## Finding the strain along [100] under uniaxial stress that gives ZrSi2O6 (C2) a chosen volume per atom

What strain along [100] under uniaxial stress brings the volume per atom of ZrSi2O6 (C2) to 16.479 Å³? We accept anything within 0.010 Å³ and find it with RPBE calculations in SIESTA. The settings we can run are -2, -1, 0, +1 and +2 %, and those are the only ones available to us.

A first run at 0 % gives 16.378 Å³.

The result is too low. It helps to recall that stretching a crystal usually gives it more volume. Following that, we try +2 %, which gives 16.483 Å³.

That is within the tolerance, and the search stops after two runs.

Between the runs, we can interpolate: exactly 16.479 Å³ would come at about +1.92 %.